The search covers 13 films with (110) faces, looking for one with an ionisation energy of 4.64 eV, within 0.06 eV. Each candidate is calculated separately with LDA in CP2K.

The table shows the mean nearest-neighbour distance for every candidate, taken from earlier calculations.

| candidate | crystal structure | film | mean nearest-neighbour distance (Å) |
|---|---|---|---|
| BP(110) | zinc blende | 14.4 Å | 1.92 |
| AlN(110) | zinc blende | 4.7 Å | 1.80 |
| Na2Se(110) | antifluorite | 4.8 Å | 2.79 |
| GaAgSe2(110) | I-42d | 6.3 Å | 2.40 |
| In2SbAs(110) | I-42d | 11.2 Å | 2.66 |
| CdGeAs2(110) | I-42d | 16.8 Å | 2.45 |
| AlSb(110) | zinc blende | 8.8 Å | 2.63 |
| ZnO(110) | zinc blende | 9.7 Å | 1.91 |
| Cd2SeS(110) | P4/mmm | 5.5 Å | 2.64 |
| TiSnS4(110) | Imma | 10.0 Å | 2.36 |
| Ga3AsN2(110) | Cmc2_1 | 10.3 Å | 2.00 |
| Mg2ZnSnO4(110) | – | 8 Å, Sn at the surface | 2.09 |
| BAs(110) | zinc blende | 11.9 Å | 2.02 |

Earlier results for films with (110) faces show that those with a larger mean nearest-neighbour distance mostly have a lower ionisation energy. This guides the choice of the next candidate.

For In2SbAs(110), the first candidate, the result is 4.79 eV.

Since the result is too high, the search turns to Na2Se(110), whose mean nearest-neighbour distance is larger at 2.79 Å. Its result is 4.63 eV.

The value lies within the tolerance, which makes this crystal the answer to the search.